Aim: find among 11 point defects in crystals that contain nitrogen one whose change in volume per atom is 2.8 %, within 0.1 %. Candidates are run one by one with PET-OMAD-S in UPET. From earlier work, the distance to the site's neighbours of each candidate is as follows.

| candidate | crystal structure | defect | mean distance to neighbours (Å) |
|---|---|---|---|
| Al2Ga4P5N | C2 | Zn-doped, cell of 36 atoms | 2.0686 |
| NbN | NiAs type | 5.56% Ta | 2.1810 |
| Ta4NbN5 | P-6m2 | 20% C | 2.2161 |
| Zr2CN | R-3m | 25% B | 2.3286 |
| Ta2W3CN4 | P-6m2 | P-doped, cell of 40 atoms | 2.3277 |
| LuYN2 | P-3m1 | 5.56% S | 2.5982 |
| WMo3N4 | P-6m2 | 25% S | 2.4780 |
| TaMoCN | P-6m2 | P-doped, cell of 32 atoms | 2.3220 |
| ZrHfTiN3 | P3m1 | Nb-doped, cell of 24 atoms | 2.2290 |
| AlGa2InAs2N2 | Pmm2 | 25% Hg | 2.2881 |
| Zr2TaNbN4 | Pmm2 | 12.5% Sc | 2.2544 |

Among point defects in crystals that contain nitrogen, a larger distance to the site's neighbours has mostly gone with a larger change in volume per atom in earlier results. The search uses this as a guide. The first candidate is Zn-doped Al2Ga4P5N, and its change in volume per atom comes out as 0.0 %. As the result is below the target, the next candidate should have a larger distance to the site's neighbours. Ta4NbN5 with 20% C, at 2.2161 Å, comes out at 1.2 %. Since that is too low, AlGa2InAs2N2 with 25% Hg is run next for its larger distance to the site's neighbours (2.2881 Å). It gives 2.8 %. That is the one. Three runs in all.